Using PBEsol+DMFT in w2dynamics, I calculate the quasiparticle mass enhancement of 10 crystals that contain titanium one at a time until one reaches 1.050 within 0.010. For the structures, I used the result of a relaxation with r2SCAN done before these runs. The calculations assume a paramagnet at 600 K. From earlier calculations I already have the maximum lasting d-shell moment for every candidate:

```
candidate           max. lasting moment of a d shell (μB)
TiGa5Fe2 (I4/mmm)                                    1.74
TiTaSi4 (Amm2)                                       0.09
TiAl5 (R32)                                          0.36
TiNbSi2Ge2 (F222)                                    0.08
TiC (WC type)                                        0.00
Ti3AlC2 (P6_3/mmc)                                   0.07
Hf3TiN4 (Pmmm)                                       0.17
TiAlCu2 (P4/mmm)                                     0.47
BaSrTiNbO6 (F-43m)                                   0.14
TiTa (P4/nmm)                                        0.31
```

In earlier results for crystals that contain titanium, the quasiparticle mass enhancement was mostly larger when the maximum lasting d-shell moment was larger. This guides the search.

The first candidate is TiGa5Fe2, with a quasiparticle mass enhancement of 4.108.

Too high, so I move to a smaller maximum lasting d-shell moment and pick Ti3AlC2 (0.07 μB). The result is 1.091.

The result is above the target. Next is TiC, with a smaller maximum lasting d-shell moment of 0.00 μB, which gives 1.057.

That matches the target of 1.050 within the tolerance, and I stop after three runs.